Among 14 crystals of space group Pmn2_1, one with a volume per atom of 17.9 Å³ ± 0.2 Å³ is to be found. PET-OMat-S calculations in UPET are made for one candidate at a time. The table below gives the known mean atomic mass of every candidate.

```
candidate     mean atomic mass (u)
TiNiGe2                      62.95
NiMoSi2                      52.70
ZrIrSi2                      84.90
RuAsN                        63.33
FeNiGe2                      64.95
Ga4CuAu                      89.90
TiPtSiGe                     85.92
Cu3AsS4                      49.23
NiPdSiGe                     66.46
AlGaPN                       35.42
NiAuSi2                      77.96
HfWO5                        63.19
MgCoO2                       28.81
Ga2In4Sb3As3                 99.06
```

The candidates were chosen with the help of a trend seen in earlier results for crystals of space group Pmn2_1: where the mean atomic mass is higher, the volume per atom is mostly larger as well.

1. The first candidate is TiNiGe2, for which 15.0 Å³ is obtained.
2. The value lies below the target, and a candidate with a higher mean atomic mass is taken: NiAuSi2 (77.96 u), which gives 15.1 Å³.
3. With the result below the target, Ga4CuAu is calculated next, as its mean atomic mass of 89.90 u is higher. This yields 17.3 Å³.
4. Fitting a straight line to the last two results gives a mean atomic mass of about 93.16 u. So Ga2In4Sb3As3 is next, at 99.06 u. Its result is 30.8 Å³.

Search outcome: no match. According to the guiding rule and the values computed so far, the wanted crystal should have a mean atomic mass in the range 89.90 u to 99.06 u. No candidate left untested falls within this range. The closest value, 17.3 Å³, was given by Ga4CuAu.